At which biaxial strain in the (010) plane does the net spin moment per atom of Co4NiPtRu2 (P2/m) reach 1.010 μB, within 0.010 μB? We answer this with PBE calculations in VASP. Our choice is restricted to -3, -1.5, 0, +1.5 and +3 %, because these are the only settings at which a run can be done.

The starting run at 0 % comes out at 0.954 μB. We are below the target and need a second point to find the direction. At −1.5 % the result is 0.895 μB. A straight line through the last two runs reaches the target at about +1.4 %. The nearest setting available is +1.5 %, and it gives 1.014 μB. This matches the target of 1.010 μB within the tolerance, so the search stops after three runs.